# Search over thickness of a film with (001) faces for a target density of states near the Fermi level in AlCoRu (Cmcm)

At which thickness of a film with (001) faces does the density of states near the Fermi level of AlCoRu (Cmcm) come to 1.08 states/eV per atom, within 0.01 states/eV per atom? We answer this with calculations using PBEsol in GPAW 26.7.0. We restrict the calculations to the settings 4.2, 6.4, 8.5 and 10.6 Å, since the setup admits no others.

At 6.4 Å, the first calculation yields 1.27 states/eV per atom.
Too high. A single run gives no direction, so we add a run at 4.2 Å, which yields 1.35 states/eV per atom.
Since the last step worsens the result, we cross to 10.6 Å and find 1.08 states/eV per atom.
That meets the tolerance, so no further run is needed.